### Tuning Zr2Hf3N5 (C2/m) to a wanted density by varying the share of Hf replaced by Nb

We want the share of Hf replaced by Nb at which Zr2Hf3N5 (C2/m) has a density of 10.912 g/cm³, give or take 0.200 g/cm³. The runs below use PBE in VASP 6.6.1. Only the following settings are available for the runs: 0, 33.3, 66.7 and 100 %.

A first calculation at 33.3 % comes out at 9.967 g/cm³. Too low, but a single run doesn't show the trend. A second run at 66.7 % gives 8.894 g/cm³.

From the last two results, a straight line hits the target at roughly 4 %. The nearest setting, 0 %, gives 11.035 g/cm³. That is within the tolerance, so the search stops here.